Which biaxial strain in the (001) plane brings Pb2SeS (P4/mmm) to the target density?

We want the biaxial strain in the (001) plane that brings the density of Pb2SeS (P4/mmm) to 7.96 g/cm³, allowing 0.02 g/cm³ either way. Calculations with r2SCAN in VASP 6.6.1 settle this. We can only run the calculation at -1.5, -0.75, 0, +0.75 and +1.5 %.

The starting point is -0.75 %, with a result of 7.86 g/cm³.

The value so far is too low. Since stretching a crystal usually lowers its density, the next setting to try is -1.5 %, which gave 7.97 g/cm³. This meets the target of 7.96 g/cm³ within the tolerance, so no further runs are needed.